Here the aim is to find, among 15 point defects in crystals that contain tantalum, one with a defect formation energy of 17.00 eV, within 0.20 eV. The calculations use PBE in VASP and cover one candidate at a time. Earlier calculations give the maximum shift of a host atom for every candidate. They are listed below.

```
candidate   crystal structure                                                                      defect  max. shift of a host atom (Å)
TaC                    P6_3mc                                  Ta vacancy (site 1 of 2), cell of 31 atoms                            0.1
TaCu3Se4                P-43m                                                Se vacancy, cell of 31 atoms                            0.3
TaW2Si6                  Fmmm                                          Si-on-W antisite, cell of 27 atoms                            0.2
TaNbP2                   Imm2  Nb-on-Ta antisite, −2% biaxial strain in the (001) plane, cell of 36 atoms                            0.0
MgHfTa2O8                  P2                                            H interstitial, cell of 25 atoms                            0.2
Ti3TaN4                 P-3m1                           Ta-on-Ti antisite (site 2 of 2), cell of 32 atoms                            0.0
Ta3CN2                  P-6m2                                                 C vacancy, cell of 23 atoms                            0.0
Ta2W                   P4/mmm                           W-on-Ta antisite (next to 8 Ta), cell of 24 atoms                            0.0
TaInSi2O8               I-4m2                                   O vacancy (2-fold site), cell of 35 atoms                            0.2
MgTaNbO6               P4_2nm                                                Ta vacancy, cell of 35 atoms                            0.7
Hf2TaNbN4                P3m1                         N vacancy (next to 3 Hf and 3 Ta), cell of 31 atoms                            0.0
NaLiTaNbO6                 C2                                           Na interstitial, cell of 31 atoms                            0.2
Ta2Nb2CN3                P3m1                          Ta vacancy (next to 3 C and 3 N), cell of 31 atoms                            0.1
Ta3Si4Ge2                  C2                          Ge-on-Ta antisite (10-fold site), cell of 27 atoms                            0.2
TaPt4MoSi6                 Pm                                  Si vacancy (site 1 of 6), cell of 23 atoms                            0.2
```

The choice is guided by earlier results. For point defects in crystals that contain tantalum, those with a larger maximum shift of a host atom mostly show a higher defect formation energy.

The first calculation is for the Si-on-W antisite in TaW2Si6. Its defect formation energy is 3.72 eV. The result is too low. The next candidate is the Ta vacancy in MgTaNbO6, with a larger maximum shift of a host atom of 0.7 Å. It gives 16.92 eV. This crystal is the one sought. The search took two runs.